### Finding the biaxial strain in the (11-20) plane that gives SiC (P6_3mc) a wanted minimum direct gap

The aim is to find the biaxial strain in the (11-20) plane at which SiC (P6_3mc) has a minimum direct gap of 4.082 eV, to within 0.008 eV. Runs are made with HSE06@PBE in GPAW. All structures used here come from an earlier relaxation with PBEsol. Only the following settings can be run: 0, +0.8, +1.6 and +2.4 %.

Run 1 is at 0 %. It gives 4.187 eV. First run: extreme setting, value too high. Only the settings on one side remain, so +1.6 % comes next. Result: 4.084 eV. This is within the tolerance, so the search stops here.